The question is which of 12 crystals of two elements comes within 0.30 g/cm³ of a density of 11.83 g/cm³. Calculations with r2SCAN+rVV10 in the unnamed plane-wave code check one candidate at a time. Already known for each candidate is the mean atomic mass, listed here:

```
candidate	structure	mean atomic mass (u)
BN	P-6m2	12
ZrS2	P6_3mc	52
Cu2O	Cmcm	48
TaPd3	P6_3/mmc	125
Cu2O	P4_32_12	48
NiSi2	fluorite	38
SnS2	P6_3mc	61
Te2C	Cmce	89
Pt3Te4	R-3m	157
MoTe2	P6_3/mmc	117
InPd5	P-62m	108
Te2C	CdI2 type	89
```

The choice follows a trend seen in earlier results for crystals of two elements. Those with a higher mean atomic mass mostly have a higher density.

The first candidate is BN, with a density of 2.34 g/cm³. The result falls short of the target. We move to a higher mean atomic mass and pick TaPd3 (125 u), which gives 13.80 g/cm³. By a straight line through the last two results, the target lies near a mean atomic mass of 106 u. Closest among those left is InPd5 with 108 u, and it gives 11.63 g/cm³. The value falls within the tolerance, which makes this the crystal the search looks for.